I wanted to know at which pressure the mean nearest-neighbour distance of Zr2TiPb3O9 (Amm2) reaches 2.054 Å, within 0.001 Å. I answered this with calculations using PET-MAD-S 1.6 in UPET. Calculations are possible at 0, 2, 4 and 6 GPa only, and at no other setting.

I started at 2 GPa, which gives 2.060 Å. The current value is too high. From physics, pressure usually brings the atoms closer together. The next setting is therefore 6 GPa, and there the value is 2.053 Å. The result meets the target of 2.054 Å within the tolerance, so the search ends after two runs. Between the runs, an interpolation puts exactly 2.054 Å at about 5.43 GPa.